At which biaxial strain in the (110) plane does the density of Hg4TeSeS2 (P-4m2) reach 7.919 g/cm³, within 0.010 g/cm³? Calculations with Stillinger-Weber in LAMMPS answer this. Runs could be performed at 0, +1.2, +2.4 and +3.6 % and at no other settings.

Starting at 0 %, the value obtained is 8.015 g/cm³. Here the value was too high, and stretching a crystal usually lowers its density. The next setting chosen on that basis was +1.2 %, giving 7.946 g/cm³. The last step went the right way but not far enough, so the next run is at +2.4 %, further on. It gives 7.881 g/cm³. The search therefore ends without a match. Its closest result is 7.946 g/cm³, obtained with +1.2 %. The target of 7.919 g/cm³ lies between the results for +1.2 % and +2.4 %, and a straight line through them would reach it at roughly +1.7 %.